Search over share of As replaced by Sb for a chosen entropy at 298 K of AlAs (zinc blende)

I want to know at which share of As replaced by Sb the entropy at 298 K of AlAs (zinc blende) reaches 30.64 J/(K·mol of atoms), within 0.30 J/(K·mol of atoms). I answer this with PBEsol calculations in VASP 6.6.1. The available runs cover 0, 25, 50, 75 and 100 % and nothing in between.

The first run, at 75 %, gives 32.00 J/(K·mol of atoms).

The result lies above the target. I do not yet know which way to go, so I try 25 %, which gives 29.22 J/(K·mol of atoms).

The linear estimate from the last two points is 51 %. I take 50 % as the nearest available setting. It gives 30.65 J/(K·mol of atoms).

That is within the tolerance, so I ended the search here after three runs.